Target: a formation energy of -0.5231 eV/atom for Ga8Te2Se3S3 (P3m1), within 0.0050 eV/atom. Calculations with PBE+D3(BJ) in the unnamed plane-wave code search over share of Ga replaced by Al. Available settings for runs: 0, 37.5, 62.5, 75 and 100 %, and none in between.

Starting at 75 % gives -0.5859 eV/atom. Too low so far. With a single run the direction is unknown, so 100 % is tried next: -0.6168 eV/atom. The last two runs, joined by a straight line, point to about 24 %. 37.5 % is the closest available and gives -0.5665 eV/atom. Not far enough yet. Continuing to 0 % gives -0.5197 eV/atom. This is within tolerance of the target, -0.5231 eV/atom, and the search ends after four runs. Interpolation between the runs gives about 2.7 % for exactly -0.5231 eV/atom.